Among 13 crystals that contain beryllium, a crystal is sought whose minimum direct gap equals 1.79 eV, within 0.10 eV. Each candidate is calculated in turn with PBEsol in Quantum ESPRESSO.

Values of the volume per atom, taken from earlier calculations, are shown for every candidate in the table.

```
candidate,structure,volume per atom (Å³)
Be5SeS4,I-4m2,14.688
BeCdSeS,R3m,20.675
Be2C,antifluorite,6.672
BeMoO4,I-4,19.704
MgBeSe2,P3m1,21.302
BeCd3SeS3,R3m,22.430
ZnBe2CdO4,Pm,9.764
Be2Cd2TeSe3,P3m1,23.675
CaBe2N2,P-3m1,9.002
Be2SeS,P-4m2,15.465
Zn3BeS4,P3m1,17.936
K4BeP2,R-3m,30.965
ZnBeSe2,R3m,19.580
```

Previous results show a trend within crystals that contain beryllium: a larger volume per atom mostly goes with a smaller minimum direct gap. The search uses this to choose.

The search starts with BeCd3SeS3, whose minimum direct gap is found to be 1.46 eV.

Since the result falls short of the target, the next candidate is BeCdSeS, with a smaller volume per atom of 20.675 Å³. Its result is 1.83 eV.

Since its value falls within the tolerance, this crystal is the one sought.